**Tuning the uniaxial stress of Si3Sn (P3m1) by strain along [11-20] under uniaxial stress**

At which strain along [11-20] under uniaxial stress does the uniaxial stress of Si3Sn (P3m1) reach 0.8 GPa, within 0.2 GPa? PET-OMAD-S calculations in UPET are used to find out. Only -1.6, -0.8, +0.8 and +1.6 % can be used as settings for the runs.

A first calculation at +1.6 % returns 1.4 GPa. Because more stretching needs more tensile stress, a value that is too high points to +0.8 % as the next setting. That run gives 0.7 GPa.

This meets the target within the tolerance, which ends the search. The interpolated setting for exactly 0.8 GPa is about +0.914 %.